The goal is a band gap of 3.013 eV, within 0.008 eV, for Al2GaInO6 (R3). The setting to adjust is the biaxial strain in the (10-10) plane, and each run uses PBE+D3(BJ) in CP2K 2026.2. Before these calculations, the structures had been relaxed with another method, PBE. For this exercise, the available settings are limited to -3, -2, -1 and 0 %.

At −3 %, the first run gives 3.052 eV.

Since the starting setting was an extreme one and its result came out too high, the search can only move in one direction. Trying −1 % gives 2.965 eV.

Drawing a straight line through the last two results gives an estimate of about −2.1 %. We run at −2 %, the nearest available setting, and get 3.016 eV.

With this, the result is within the tolerance and we stop after three runs.